At which biaxial strain in the (110) plane does the mean nearest-neighbour distance of ZrN (rock salt) reach 2.314 Å, within 0.001 Å? We answer this with SevenNet-l3i5 calculations in SevenNet. Runs are only possible at the settings 0, +1.5, +3 and +4.5 %.

The search begins at +3 %, with a result of 2.316 Å.

The current result is too high, and stretching a crystal usually moves its atoms apart. The search therefore moves to +1.5 % and obtains 2.311 Å. Between +1.5 % and +3 % there is no further setting, and the target 2.314 Å lies between their results. Neither is within the tolerance. The closest result is 2.316 Å, from +3 %. Interpolating linearly, the target would be met at about +2.4 %.